For W2MoO9 (Cmmm), we need the biaxial strain in the (001) plane at which its volume per atom comes to 15.69 Å³ within 0.03 Å³. We find it with MACE-MPA-0 runs in MACE. We can run at -1, -0.5, 0, +0.5 and +1 % only.

At −0.5 %, the first result is 15.49 Å³.

It is known that stretching a crystal usually gives it more volume. As the current value is too low, the search moves to +0.5 % and obtains 15.78 Å³.

Linearly, the last two runs point to about +0.19 %. Running at 0 %, the nearest available, yields 15.64 Å³.

Among the available settings, none meets 15.69 Å³ within the tolerance. The two neighbours 0 % and +0.5 % enclose it, with 0 % closest at 15.64 Å³. Linear interpolation between their results gives about +0.18 %.

All runs, in the sequence in which they were carried out, are collected here.

| strain (%) | volume per atom (Å³) |
|---|---|
| −0.5 | 15.49 |
| 0.5 | 15.78 |
| 0 | 15.64 |